## Adjustment of share of Ba replaced by Pb to reach the required mean nearest-neighbour distance of BaCuTe2 (P4/nmm)

Calculations with MACE-MPA-0 in MACE 0.3.16 were run to find the share of Ba replaced by Pb that brought the mean nearest-neighbour distance of BaCuTe2 (P4/nmm) to 2.871 Å within 0.005 Å. No runs could be made outside the settings 0, 25, 50, 75 and 100 %.

The search started at 100 %, which gave 2.771 Å. The initial setting was at one end of the range, and the result was too low. All remaining candidates lay on one side of it. The next run used 50 % and gave 2.804 Å. The result moved toward the target without reaching it. The search continued to 25 %, which gave 2.832 Å. Moving further in the same direction, a run at 0 % yielded 2.868 Å. That value lay within the tolerance, and the search was closed.